The question is which of 12 crystals of three elements has a maximum zone-centre phonon frequency without LO shift of 897.22 cm⁻¹, within 20.00 cm⁻¹. The maximum zone-centre phonon frequency without LO shift was calculated for one candidate at a time, with AM05 in SIESTA. For guidance, the table gives the known mean atomic mass of every candidate.

\begin{tabular}{lr}
\hline
candidate & mean atomic mass (u) \\
\hline
LiZnN (half-Heusler) & 28.78 \\
Li2CS3 (P6\_3/mcm) & 20.35 \\
SnClF (P4/nmm) & 57.72 \\
GaCu6Sb (Pmm2) & 71.59 \\
LiGa2Pd (Heusler) & 63.20 \\
LaAl3Hg (I4mm) & 84.09 \\
HfWO4 (P4/mmm) & 71.05 \\
Li2MoO4 (spinel) & 24.83 \\
LiCdAg6 (P4/mmm) & 95.82 \\
InB3P4 (P-43m) & 33.89 \\
AlGaCo2 (P4/mmm) & 53.64 \\
MgCuO2 (P-6m2) & 29.96 \\
\hline
\end{tabular}

For crystals of three elements, previous results indicate that the mean atomic mass and the maximum zone-centre phonon frequency without LO shift tend to move in opposite directions: where the mean atomic mass is higher, the maximum zone-centre phonon frequency without LO shift is mostly lower. This informs the order of candidates. The first candidate is HfWO4, with a calculated maximum zone-centre phonon frequency without LO shift of 639.61 cm⁻¹. Too low, so InB3P4 was next, as its mean atomic mass of 33.89 u is lower. The result was 656.69 cm⁻¹. The value is too low. Moving to a lower mean atomic mass, the next candidate was Li2CS3, with 20.35 u, and it gave 901.53 cm⁻¹. This crystal is therefore the one that was sought.